## Which biaxial strain in the (100) plane gives ZrTiSe4 (P2/m) the volume per atom we want

The question here is at which biaxial strain in the (100) plane the volume per atom of ZrTiSe4 (P2/m) reaches 22.12 Å³, within 0.10 Å³. We answer it with LDA calculations in CP2K 2026.2. The available settings are -3, -1.5, 0, +1.5 and +3 %, and no others can be run.

We start at 0 % and get 21.87 Å³. We know that stretching a crystal usually gives it more volume. With the current value too low, that points toward +3 %, which comes out at 22.83 Å³. The target sits between 0 % and +3 %, so we go to +1.5 % and get 22.35 Å³. So the target of 22.12 Å³ is bracketed by two neighbouring settings, 0 % and +1.5 %, without either being close enough. The closest result is 22.35 Å³, for +1.5 %. A linear estimate between the two puts the crossing at about +0.8 %.